## Setting the maximum zone-centre vibration frequency of Ga2O3 (R-3c) through the choice of share of Ga replaced by Al

We seek the share of Ga replaced by Al at which the maximum zone-centre vibration frequency of Ga2O3 (R-3c) reaches 720 cm⁻¹ within 3 cm⁻¹, using calculations with PET-MAD-S 1.6 in UPET. Runs exist for 0, 25, 50, 75 and 100 % and for no other setting.

At 75 %, the first run yields 727 cm⁻¹.

Too high, but with one run the direction is unknown. A second run at 50 % gives 718 cm⁻¹.

The target of 720 cm⁻¹ is thus met within tolerance, after two runs.

An interpolation between the runs puts exactly 720 cm⁻¹ at about 55.6 %.